Target: a change in volume per atom of −4.3 % for Ba2ZrTiO6 (Fm-3m), to within 0.2 %, by varying the pressure. Calculations were done with PBE in CP2K. Calculations can only be run at the following settings: 2.5, 5, 7.5 and 10 GPa.

A first calculation at 10 GPa yields −5.5 %. The opening run used the end setting and fell short. Only one side of the range is left to try, so the next run uses 7.5 GPa, giving −4.3 %. Close enough to −4.3 %, so the search is complete.